**Search among crystals that contain bismuth for a specified band gap**

The aim was to find which of 16 crystals that contain bismuth has a band gap of 0.833 eV to within 0.070 eV. Candidates were calculated one after another with GPAW at the PBEsol+D3(BJ) level. Prior to these calculations, all structures were relaxed at the r2SCAN+D3(BJ) level. The following table gives the known mean atomic mass for each candidate.

<table>
<tr><th>candidate</th><th>structure</th><th>mean atomic mass (u)</th></tr>
<tr><td>BiCl</td><td>C2/m</td><td>122.2</td></tr>
<tr><td>CuBiSCl2</td><td>Cmcm</td><td>75.1</td></tr>
<tr><td>BiI</td><td>C2/m</td><td>167.9</td></tr>
<tr><td>GaBiTeSe2</td><td>P3m1</td><td>112.8</td></tr>
<tr><td>BiSbSe3</td><td>Cm</td><td>113.5</td></tr>
<tr><td>BiSbTe2Se</td><td>Cm</td><td>133.0</td></tr>
<tr><td>BiSCl</td><td>Pnma</td><td>92.2</td></tr>
<tr><td>BiSbTe3</td><td>Cm</td><td>142.7</td></tr>
<tr><td>BiSbS3</td><td>Cm</td><td>85.4</td></tr>
<tr><td>AgBiSCl2</td><td>Cmcm</td><td>84.0</td></tr>
<tr><td>Bi2Te2O</td><td>P4/nmm</td><td>137.8</td></tr>
<tr><td>Zn3Bi2S2Cl8</td><td>C2/m</td><td>64.1</td></tr>
<tr><td>Bi2Te3</td><td>R-3m</td><td>160.2</td></tr>
<tr><td>Bi2S2ICl</td><td>Pmn2_1</td><td>107.4</td></tr>
<tr><td>Bi3Sb3Se4S2</td><td>P3m1</td><td>114.4</td></tr>
<tr><td>Bi4S4ICl3</td><td>Pm</td><td>99.8</td></tr>
</table>

Earlier results for crystals that contain bismuth show that those with a higher mean atomic mass mostly have a smaller band gap. This trend was used to guide the choice of candidates.

The first candidate was GaBiTeSe2, for which a band gap of 0.000 eV was obtained. This result is too low, so a crystal with a lower mean atomic mass was chosen next: AgBiSCl2, whose mean atomic mass is 84.0 u. It gave 0.875 eV. With this value, the crystal sought was found, and no further candidates were examined.